### TaMo3S8 (P-6m2): solving for the biaxial strain in the (0001) plane that yields a given mean nearest-neighbour distance

This search looks for the biaxial strain in the (0001) plane that brings the mean nearest-neighbour distance of TaMo3S8 (P-6m2) to 2.4278 Å within 0.0020 Å, using GPAW with PBE+D3(BJ). You can choose from -1.5, 0, +1.5 and +3 %. Other settings cannot be run.

Our first setting is 0 %, which gives 2.4167 Å.
The current result is too low. It is known that stretching a crystal usually moves its atoms apart, so the search continues with +1.5 %. This gives 2.4273 Å.
This is within the tolerance of the target, so the search stops here.